## Target Poisson's ratio for FeCo8S8 (Fm-3m): scan of share of S replaced by Se

The Poisson's ratio of FeCo8S8 (Fm-3m) is to reach 0.337 within 0.001. The share of S replaced by Se needed is found by calculations with PET-OMat-S in UPET 0.3.1. Runs are possible only at 37.5, 50, 75 and 100 %.

At 75 %: 0.318.

Too low. One run does not show which way to go, so a second run at 100 %: 0.314.

Wrong direction. Next 50 %, on the other side: 0.327.

The step helped but not enough. Continuing to 37.5 % gives 0.337.

The search is complete after four runs, as this result lies within tolerance.